Which pressure gives TiTa2NbRu4 (Cmmm) a lattice parameter a of 6.541 Å, within 0.007 Å? To find out, we ran PBE calculations in CP2K at several settings. The available settings for this search are 0, 4, 8 and 16 GPa, so the answer has to be taken from these alone.

A first calculation at 16 GPa gives a value of 6.476 Å. With the value too low, the choice of the next setting follows from the fact that pressure usually shortens the lattice parameters. Accordingly, 8 GPa is tried next, and it yields 6.542 Å.

This is within the tolerance, and the search ends with two runs in total. For reference, interpolation between the runs gives about 8.12 GPa as the setting for exactly 6.541 Å.